Lattice parameter b of crystals of space group Immm that contain tellurium: locating a target value

Search among 10 crystals of space group Immm that contain tellurium for a lattice parameter b of 6.1618 Å, within 0.0200 Å. Each candidate is calculated separately with SevenNet-l3i5, using SevenNet.

The candidates, with their known mean atomic mass:

```
candidate     mean atomic mass (u)
GaIn3Te3Se                  109.49
AlGaIn2Te3Se                 98.51
Sb2Te3                      125.26
Al2GaInTe3Se                 87.53
BiSbTe3                     142.71
InSbTe3                     123.88
Pb3TeSe2                    151.19
ScSbTe3                     109.90
Al3GaTe3Se                   76.55
GaSbTe3                     114.86
```

For crystals of space group Immm that contain tellurium, earlier results indicate that the lattice parameter b is mostly larger where the mean atomic mass is higher. The choice of candidates follows this trend.

The search begins with AlGaIn2Te3Se, which gives 6.1313 Å. The last result is too low, so the next candidate has a higher mean atomic mass: GaIn3Te3Se, with 109.49 u. It gives 6.1525 Å. This is the crystal that was looked for. The search took two runs.